The question is which of 14 crystals of space group Cm that contain sulfur has a formation energy of -0.211 eV/atom, within 0.040 eV/atom. The formation energy is calculated for one candidate at a time with PBE in the unnamed plane-wave code. The table below lists the mean nearest-neighbour distance of each candidate, as known from earlier calculations.

| candidate | mean nearest-neighbour distance (Å) |
|---|---|
| MgZn4HgSe2S4 | 2.41 |
| Zn4Cd2Te3S3 | 2.49 |
| Zn4Cd2Te2SeS3 | 2.48 |
| MgCu5S6 | 2.28 |
| Ge2SnTe2S | 2.72 |
| Mg3Zn2HgSe2S4 | 2.45 |
| MnZnS2 | 2.35 |
| Cd3TeSeS | 2.65 |
| Mg2ZnCdS4 | 2.42 |
| Ba4Cu2S3O3 | 2.34 |
| Cd6Te3Se2S | 2.69 |
| Mg7HgSe2S6 | 2.49 |
| Sn4TeSe2S5 | 2.66 |
| Cd5Se2S3 | 2.59 |

Earlier results for crystals of space group Cm that contain sulfur suggest that a larger mean nearest-neighbour distance usually goes with a higher formation energy, and we use that to guide the choice.

The first candidate, Zn4Cd2Te3S3, gives -0.546 eV/atom.

That falls short, so the next candidate is Cd5Se2S3, with a larger mean nearest-neighbour distance of 2.59 Å. Its result is -0.643 eV/atom.

Cd5Se2S3 does not follow the rule of thumb: its result is further from the target. So other factors besides the mean nearest-neighbour distance play a role. Since the result is too low, I moved to a crystal with a larger mean nearest-neighbour distance, namely Ge2SnTe2S (2.72 Å), which gives -0.188 eV/atom.

This crystal matches the target within tolerance, which ends the search.